## Determination of the biaxial strain in the (001) plane at which HfTiV2Si8 (Cm) attains a prescribed density

At which biaxial strain in the (001) plane does the density of HfTiV2Si8 (Cm) come to 5.542 g/cm³, within 0.007 g/cm³? Calculations with PBEsol, carried out in the unnamed code, are used to answer this. Calculations can be carried out only at the following settings: -0.5, 0, +0.5 and +1 %.

Starting at 0 %, the calculation gives 5.526 g/cm³.

With the value too low, the choice of the next setting follows from physics: stretching a crystal usually lowers its density. The run at −0.5 % gives 5.560 g/cm³.

Since −0.5 % and 0 % are adjacent settings whose results enclose the target of 5.542 g/cm³, and neither lies within the tolerance, no suitable setting exists. The best available is 0 %, giving 5.526 g/cm³. A linear estimate between the two results puts the target at about −0.24 %.